**Crystals that contain molybdenum: search for a crystal with the required shear modulus**

Calculations with PET-OMat-S in UPET 0.3.1 were run one candidate at a time to find which of 10 crystals that contain molybdenum gives a shear modulus of 169 GPa within 3 GPa. Previously calculated formation energies of the candidates are listed below.

| candidate | structure | formation energy (eV/atom) |
|---|---|---|
| In2WMoAs2 | C2/m | 0.278 |
| TiAl4Mo | Amm2 | −0.299 |
| HfMo2 | cubic Laves | −0.161 |
| Ta2Co9Mo | R-3m | −0.184 |
| WMoAs2P2 | Cm | −0.283 |
| FeCoPtMo | P4/nmm | −0.110 |
| NbMoSiC | P3m1 | −0.219 |
| NiMoP2 | P-3m1 | −0.532 |
| TiNb2MoN4 | P2/m | −0.956 |
| ZrMoCN | P3m1 | −0.746 |

Among crystals that contain molybdenum, earlier data showed formation energy and shear modulus mostly moving in opposite directions: a higher formation energy usually meant a lower shear modulus. Candidates were picked accordingly.

Ta2Co9Mo was calculated first. Its shear modulus came out at 117 GPa. To bring the value up, a lower formation energy was needed. ZrMoCN, at −0.746 eV/atom, was calculated and returned 132 GPa. Too low. The next candidate, TiNb2MoN4, had a lower formation energy (−0.956 eV/atom) and gave 168 GPa. This crystal fulfilled the target, 169 GPa, and the search ended after three runs.